# Worked example: choosing from crystals of two elements by minimum direct gap

We are given 11 crystals of two elements and wish to find one whose minimum direct gap lies within 0.20 eV of 4.38 eV. The minimum direct gap is computed for a single candidate at a time, with LDA in Elk. All geometries were taken from earlier relaxations with PBE.

The table lists the candidates together with their mean atomic masses, which are already known.

| candidate | structure | mean atomic mass (u) |
|---|---|---|
| BaF2 | fluorite | 58.4 |
| GeTe | rock salt | 100.1 |
| AlN | NiAs type | 20.5 |
| PbF2 | fluorite | 81.7 |
| YF3 | ReO3 type | 36.5 |
| CuI | wurtzite | 95.2 |
| PbS | rock salt | 119.6 |
| SnC3 | P-4m2 | 38.7 |
| Cu2O | Pn-3m | 47.7 |
| Li2Te | antifluorite | 47.2 |
| ZnO | rock salt | 40.7 |

Previous results for crystals of two elements suggest that a higher mean atomic mass generally accompanies a smaller minimum direct gap. The choice of candidate is guided by this. For the first candidate, BaF2, we obtain a minimum direct gap of 6.36 eV. Too high, so a higher mean atomic mass is wanted. We take CuI (95.2 u), which yields 0.96 eV. The straight line through the last pair of results reaches the target at a mean atomic mass of about 71.9 u. We therefore take PbF2, whose mean atomic mass is 81.7 u, and find 4.41 eV. This is the crystal we were looking for, so the search ends here.